The task is to find, among 9 crystals that contain arsenic, a crystal with a minimum direct gap of 1.574 eV, to within 0.050 eV. Each candidate is calculated separately with HSE06 in PySCF. All structures had been relaxed beforehand with PBE.

The mean atomic mass needs no new calculation. Its values for all candidates are:

```
candidate    structure  mean atomic mass (u)
In2AsP             R3m                  83.9
GaAs          wurtzite                  72.3
Al2InAs3          P3m1                  65.6
In3As2P           P3m1                  87.5
Al4Sb2AsP           Pm                  57.2
BAs        zinc blende                  42.9
B2SbAs           P-4m2                  54.6
BaLiAs           P-6m2                  73.1
BaPbAsI           Pmm2                 136.6
```

Within crystals that contain arsenic, earlier results show that the minimum direct gap is mostly smaller when the mean atomic mass is higher. Candidates are chosen with this in mind.

We start with BaLiAs and obtain a minimum direct gap of 1.226 eV. Since the value is below the target, the next choice is Al2InAs3, whose mean atomic mass is lower at 65.6 u. The result is 1.344 eV. The last two results, joined by a straight line, point to a mean atomic mass near 51.0 u. Running B2SbAs, whose mean atomic mass of 54.6 u is the nearest among those left, gives 1.591 eV. This crystal is the one that was looked for, and the search ends.